## Biaxial strain in the (001) plane needed for a chosen minimum direct gap in AlIn5As2P4 (Cm)

I want the biaxial strain in the (001) plane at which the minimum direct gap of AlIn5As2P4 (Cm) reaches 0.447 eV, within 0.010 eV. I calculate it with PBE+D3(BJ) in CP2K. All structures had been relaxed with PBEsol first. The available settings are 0, +1, +2 and +3 %, and nothing in between.

First run, at 0 %: 0.516 eV. I started at one end of the available settings and the value was too high. Every remaining setting lies on one side. With +1 % the value is 0.442 eV. This result is within the tolerance, so no further runs are needed.